Using RPBE in PySCF, the minimum direct gap is calculated for one candidate after another, in order to find which of 8 crystals that contain carbon reaches 2.21 eV within 0.09 eV. The geometries used here come from a relaxation carried out beforehand with PBEsol. Already known for all candidates is the mean atomic mass, listed in the table below.

```
candidate    structure  mean atomic mass (u)
SnC               P3m1                  65.4
ZrSn3C4          P-43m                  61.9
SiC           wurtzite                  20.0
SnC             P6_3mc                  65.4
CO2             P6_322                  14.7
SnC           wurtzite                  65.4
ZrC        zinc blende                  51.6
SnC        zinc blende                  65.4
```

Among crystals that contain carbon, the minimum direct gap has in earlier results mostly fallen as the mean atomic mass rises, and the search is guided accordingly. The first candidate is CO2, whose minimum direct gap comes out as 6.13 eV. The result lies above the target. The next choice is therefore ZrSn3C4, whose mean atomic mass of 61.9 u is higher. Its result is 2.23 eV. As this agrees with the target value of 2.21 eV within the tolerance, this crystal is the one sought.